We determine the biaxial strain in the (010) plane at which the density of MnFeCo2Ni4 (Pmm2) reaches 8.624 g/cm³ to within 0.004 g/cm³, using PET-OMat-S calculations in UPET. No settings other than -0.5, 0, +0.5 and +1 % were included in the calculations.

The search begins at -0.5 %, where the value is 8.688 g/cm³.

The result to date is too high. It is established that stretching a crystal usually lowers its density, so the search continues with +0.5 %, for which a value of 8.626 g/cm³ is obtained.

The result agrees with 8.624 g/cm³ to within the tolerance, so the search ends here, after two runs in total.